This section searches 14 crystals of space group P-6m2 for an elastic constant C11 of 126.19 GPa within 20.00 GPa, calculating one candidate at a time with PET-OMat-S in UPET. For each candidate, the table below gives the mean nearest-neighbour distance obtained in previous calculations.

| candidate | mean nearest-neighbour distance (Å) |
|---|---|
| NiCuSn2 | 2.5877 |
| Li2NbZnO4 | 1.9677 |
| RhRu3 | 2.6484 |
| MnIn2FeO6 | 2.0265 |
| BaSc2Zr | 3.2158 |
| Zr7V | 3.0484 |
| Sc2CuSiN4 | 1.9570 |
| VAlHN2 | 1.8309 |
| Mn6SnBi | 2.4545 |
| Co2PI | 2.4180 |
| Ti4MoN5 | 2.1346 |
| TaNb2N3 | 2.2367 |
| Cu2SnSb | 2.6313 |
| Ta4WN5 | 2.2193 |

Among crystals of space group P-6m2, a larger mean nearest-neighbour distance has mostly gone with a lower elastic constant C11 in earlier results, and the choice is made accordingly.

The first calculation, for RhRu3, yields an elastic constant C11 of 508.61 GPa.

The value lies above the target. Choosing a larger mean nearest-neighbour distance, the next candidate is BaSc2Zr at 3.2158 Å, giving 68.73 GPa.

A linear estimate from the last two results puts the target near a mean nearest-neighbour distance of 3.1417 Å. The closest remaining candidate is Zr7V, with 3.0484 Å, which yields 114.90 GPa.

The crystal thus meets the target of 126.19 GPa, and no further candidate is examined.